**Finding the right band gap among crystals of space group P2_1/c**

Which of 11 crystals of space group P2_1/c had a band gap of 2.46 eV, within 0.10 eV? The band gap was calculated for one candidate at a time with PBEsol in VASP 6.6.1.

Below are the candidates together with their mean nearest-neighbour distance, as found in earlier calculations.

```
candidate  mean nearest-neighbour distance (Å)
SrSnO2                                  2.2096
NiPtAs4                                 2.3920
SiO2                                    1.6163
TiSe2O6                                 1.7399
Ca2MgWO6                                2.0177
RbTlBr4                                 2.8333
SrCrO4                                  1.7973
TaSeN                                   2.2217
SnSiO4                                  1.8219
SnO2                                    1.9905
GeO2                                    1.7438
```

This rule held for crystals of space group P2_1/c in earlier results: those with a larger mean nearest-neighbour distance mostly had a smaller band gap. It shaped the order of the search. First came SnSiO4, and its band gap turned out to be 2.07 eV. The value was too low, pointing to a smaller mean nearest-neighbour distance. The next candidate, TiSe2O6 with 1.7399 Å, gave 2.51 eV. This was the crystal in question, since its value lay within the tolerance of the target.